# Matching a required minimum direct gap within crystals that contain zirconium

Which of 8 crystals that contain zirconium has a minimum direct gap of 1.693 eV, to within 0.060 eV? Each candidate is calculated in turn with SCAN in VASP. All structures used here had previously been relaxed with PBE+D3(BJ).

Known values of mean atomic mass for the candidates are as follows.

| candidate | mean atomic mass (u) |
|---|---|
| Zr2BrN2Cl (R3m) | 54 |
| ZrHf2S6 (C2/m) | 71 |
| ZrI4 (P2/c) | 120 |
| ZrNCl (R-3m) | 47 |
| ZrS2 (CdI2 type) | 52 |
| ZrSe2 (CdI2 type) | 83 |
| ZrSeS (P-3m1) | 67 |
| ZrPtSe4 (P2/m) | 100 |

For crystals that contain zirconium, previous results suggest that the minimum direct gap is mostly smaller when the mean atomic mass is higher, and the candidates are chosen with this in mind.

First, ZrNCl is calculated: 2.463 eV.

Since this lies above the target, the next candidate is ZrHf2S6, with a higher mean atomic mass of 71 u. It gives 1.271 eV.

The last two results, joined by a straight line, reach the target at a mean atomic mass of approximately 63 u. The next candidate is therefore ZrSeS (67 u), giving 0.938 eV.

Contrary to the rule of thumb, ZrSeS takes the value further from the target. Evidently the mean atomic mass is not the only factor. As the result is too low, the search moves to a lower mean atomic mass, choosing ZrS2 (52 u). This gives 1.714 eV.

At 1.714 eV, ZrS2 falls within the tolerance, and the search ends after four runs.